**Effect of biaxial strain in the (001) plane on the strain normal to the plane of LaTaO4 (Pbca)**

Target: a strain normal to the plane of 2.99 % for LaTaO4 (Pbca), within 0.30 %. Setting varied: biaxial strain in the (001) plane. Method: PBEsol in the unnamed plane-wave code. The data set covers -2.4, -1.2, +1.2 and +2.4 % and no other settings.

The search begins at -1.2 %, with a result of 1.33 %.

The current value is too low. The next setting is -2.4 %, because a crystal that is stretched in a plane usually gets thinner across it. The result is 2.84 %.

The result is within the tolerance, so no further run is needed.